### Tuning the maximum zone-centre phonon frequency without LO shift of NiRuSi2 (P4/mmm) by pressure

At what pressure does NiRuSi2 (P4/mmm) attain a maximum zone-centre phonon frequency without LO shift of 452.5 cm⁻¹, to within 0.9 cm⁻¹? Calculations with PET-OMat-S in UPET are used to answer this. Within this study, a crystal can be evaluated at 0, 1.5, 3 and 6 GPa only.

The initial setting is 0 GPa. This gives 434.0 cm⁻¹. The initial calculation was made at an extreme setting and produced a value below the target. This leaves only settings on one side, and the search proceeds to 1.5 GPa, for which the result is 439.0 cm⁻¹. According to a linear estimate based on the last two runs, the target should be met at about 5.5 GPa. At 6 GPa, the nearest setting that can be used, the result is 452.1 cm⁻¹. This value satisfies the tolerance, and the search therefore ends.